Calculations with SCC-DFTB in DFTB+ are used to find the biaxial strain in the (001) plane for which Si (diamond) attains a strain normal to the plane of 0.911 %, to within 0.090 %. The settings considered here are restricted to -1, -0.5, +0.5 and +1 %.

Starting at -0.5 %, the calculation gives 0.425 %.

It is known that a crystal that is stretched in a plane usually gets thinner across it. With the current value too low, the calculation was therefore repeated at -1 %, which yielded 0.851 %.

With this value, the target of 0.911 % is met within the tolerance, so the search was ended after two runs.